The question addressed here is at which pressure the elastic constant C12 of Al (fcc) comes to 69 GPa, allowing a deviation of 2 GPa. Calculations with PBE, run in VASP 6.6.1, are used to answer it. Because runs are possible only at 0, 2.5, 5 and 10 GPa, any setting outside this list lies beyond what the data set can address.

Starting at 0 GPa, the value obtained is 60 GPa.

The search began at one end of the settings, where the result turned out too low. Only one direction was left open after that, and the following run, at 2.5 GPa, gave 69 GPa.

That result lies close enough to the target of 69 GPa, and no further runs were needed.